This search goes through 13 crystals that contain aluminium to find an estimated Vickers hardness of 4.60 GPa, within 0.20 GPa. We calculate the estimated Vickers hardness with PBEsol in VASP for one crystal at a time.

Earlier calculations give the bulk modulus of each candidate, as the following table lists.

| candidate | bulk modulus (GPa) |
|---|---|
| Al2BSbAs2 (I-4m2) | 76.1 |
| AlIn2Sb2As (I-4m2) | 49.9 |
| GaAlP2 (Pmn2_1) | 85.6 |
| Al2BAsP2 (I-4m2) | 97.4 |
| AlIn2As3 (P3m1) | 60.8 |
| Al4PN3 (R3m) | 148.0 |
| AlIn2As3 (Imm2) | 60.9 |
| GaAl3As4 (Pm) | 71.7 |
| AlGa3SbAs3 (Pmm2) | 65.2 |
| AlGaIn4N6 (P3m1) | 149.3 |
| Al3P2N (Imm2) | 109.6 |
| Al2GaBN4 (I-4) | 231.0 |
| AlInSbAs (Pmm2) | 54.4 |

Earlier results for crystals that contain aluminium guide the search. In these crystals, the estimated Vickers hardness is mostly higher when the bulk modulus is higher.

1. We begin with AlGa3SbAs3 and obtain 5.86 GPa.
2. Too high, so we pick a crystal with a lower bulk modulus, namely AlIn2Sb2As at 49.9 GPa. It yields 3.75 GPa.
3. A linear estimate from the last two results points to a bulk modulus near 56.1 GPa. The closest remaining candidate is AlInSbAs (54.4 GPa), which yields 4.13 GPa.
4. This is too low, so the next candidate has a higher bulk modulus: AlIn2As3 (P3m1), with 60.8 GPa. It gives 4.55 GPa.

The crystal thus fulfils the condition, and the search ends after four runs.